Which of 10 crystals that contain indium has a band gap of 0.6 eV, to within 0.1 eV? To answer this, the band gap is calculated for individual candidates in turn, using WC in GPAW. The crystal structures used here had previously been relaxed with r2SCAN. Known values of the mean atomic mass for the candidates are as follows.

```
candidate         mean atomic mass (u)
In2SbAs (Cm)                     106.6
InSb (wurtzite)                  118.3
AlIn5N6 (R3)                      57.1
AlInAsP (Pmn2_1)                  61.9
AlInSe3 (Cm)                      75.7
Al3InN4 (Amm2)                    31.5
In2SbN (P-4m2)                    91.4
AlIn2SbP2 (Imm2)                  73.4
Sc3Al2InN6 (C2)                   32.3
In2TeSe (R-3m)                   109.1
```

Among crystals that contain indium, a higher mean atomic mass has in earlier results mostly gone with a smaller band gap. The choice of candidates is guided accordingly.

The search begins with InSb. Its band gap is calculated as 0.0 eV.

Since the result falls short of the target, the next candidate should have a lower mean atomic mass. This is In2SbN (91.4 u), which gives 0.0 eV.

To raise the result, the next crystal has a lower mean atomic mass: AlInAsP, at 61.9 u. Its calculation gives 1.1 eV.

From a straight line through the previous two results, the target should lie at a mean atomic mass of about 75.3 u. The nearest remaining crystal, AlInSe3 at 75.7 u, gives 0.6 eV.

This crystal meets the target of 0.6 eV within the tolerance and is the one sought.